## Screening crystals of three elements for a chosen density

I look among 10 crystals of three elements for one with a density of 6.1 g/cm³, to within 0.4 g/cm³. Each candidate is calculated in turn with PET-OMAD-S in UPET.

I already have the mean atomic mass for each of them:

| candidate | mean atomic mass (u) |
|---|---|
| V4GaS8 (F-43m) | 40.77 |
| Ca2SeS (P4/mmm) | 47.80 |
| Hf3WC4 (P4/mmm) | 95.92 |
| MgCuSb (half-Heusler) | 69.87 |
| CsPbF3 (cubic perovskite) | 79.42 |
| MgZn3S4 (I-42m) | 43.59 |
| Sc2Te2Se (P-6m2) | 84.82 |
| Ga7As3P4 (R3m) | 59.77 |
| AlInP2 (Cm) | 50.94 |
| PtRhPb4 (Cmme) | 187.80 |

Among crystals of three elements, a higher mean atomic mass has mostly gone with a higher density in earlier results, so I let the mean atomic mass guide my choice.

1. I start with Ga7As3P4: 4.7 g/cm³.
2. Too low. I switch to a higher mean atomic mass, choosing CsPbF3 at 79.42 u: 5.9 g/cm³.

It matches 6.1 g/cm³ within the tolerance, so this is the crystal I wanted.